A crystal with a band gap of 1.450 eV (tolerance 0.200 eV) is sought among 9 crystals that contain hafnium. Each candidate is calculated in turn, using HSE06@PBE in GPAW. Geometries: relaxed earlier with PBE+D3(BJ).

Candidates and their mean atomic masses, known in advance:

```
candidate         mean atomic mass (u)
Hf4PtSe2S8 (Cm)                   88.2
ZrHfSnSe6 (P3m1)                  95.8
HfO2 (CdI2 type)                  70.2
HfBrN (Pmmn)                      90.8
HfSnSe4 (C2/m)                   102.2
HfSeS (Cm)                        96.5
HfPt2SnS8 (C2/m)                  78.7
HfSnO4 (P-3m1)                    60.2
ZrHfO4 (C2/m)                     55.6
```

The selection was guided by earlier results for crystals that contain hafnium, according to which those with a higher mean atomic mass mostly have a smaller band gap.

The search begins with ZrHfO4, which gives 6.092 eV.

Above target, hence a candidate with a higher mean atomic mass: HfBrN (mean atomic mass 90.8 u) gives 3.330 eV.

Since the result is too high, HfSnSe4 follows, its mean atomic mass being higher at 102.2 u. It gives 0.966 eV.

The target corresponds, by a straight line through the two latest results, to a mean atomic mass of about 99.9 u. HfSeS is closest at 96.5 u. It gives 1.290 eV.

This result meets the target of 1.450 eV, so the crystal sought has been found, after four runs.